To identify which of 12 crystals of three elements has a mean nearest-neighbour distance of 2.66 Å within 0.04 Å, we compute the mean nearest-neighbour distance of individual candidates sequentially with PBE in Quantum ESPRESSO 7.5. Known values of mean atomic mass for the candidates are given below.

| candidate | structure | mean atomic mass (u) |
|---|---|---|
| FePt2Ir | Heusler | 159.6 |
| ScAlN2 | Cm | 25.0 |
| ZrSi5N8 | I-4 | 24.6 |
| Sc4InN5 | R-3m | 36.5 |
| ZnPtSe2 | P-3m1 | 104.6 |
| SiGe4Sn3 | P-43m | 84.3 |
| TiGeO4 | Pnc2 | 30.7 |
| Mg2As2O7 | C2/m | 28.2 |
| YCoPb5 | P4/mmm | 169.1 |
| InBiN2 | P4/mmm | 88.0 |
| Al4SbP3 | P-43m | 40.3 |
| Pd3IrSi4 | Pm | 78.0 |

As earlier results for crystals of three elements show, candidates whose mean atomic mass is higher usually have a mean nearest-neighbour distance that is larger as well. The search is steered by this trend.

For the first candidate, SiGe4Sn3, the calculation yields 2.56 Å. The result being too low, the search proceeds to ZnPtSe2, whose mean atomic mass of 104.6 u is higher. It returns 2.66 Å. With this result, the desired crystal has been found after two runs in total.